Which of the crystals of four elements has the wanted mean nearest-neighbour distance

PW91 calculations in VASP are run one candidate at a time to find which of 11 crystals of four elements has a mean nearest-neighbour distance of 2.2329 Å, within 0.0200 Å. For every candidate, the mean atomic mass is known in advance:

| candidate | structure | mean atomic mass (u) |
|---|---|---|
| YScAl2N4 | Pmm2 | 30.5 |
| TaPt6SiGe | P-6 | 161.3 |
| Sr2LaRuO6 | R-3 | 51.1 |
| HfTiVN3 | P3m1 | 53.2 |
| Ba3ZrTi2O9 | P-3m1 | 49.5 |
| BaSiCO | P3m1 | 48.4 |
| HfMoCO | P3m1 | 75.6 |
| BaGeCO | P3m1 | 59.5 |
| TiNbSi2Ge2 | F222 | 57.0 |
| Ba3SrNb2O9 | P-3m1 | 55.3 |
| HfTiWC | P-6m2 | 105.6 |

In earlier results for crystals of four elements, crystals with a higher mean atomic mass mostly show a larger mean nearest-neighbour distance, and the candidates are chosen accordingly.

Starting with Sr2LaRuO6, the mean nearest-neighbour distance comes out as 2.1303 Å. Since the result is too low, HfMoCO is chosen for its higher mean atomic mass (75.6 u). It gives 2.2327 Å. With the target of 2.2329 Å met within the tolerance, this crystal is the one that was looked for.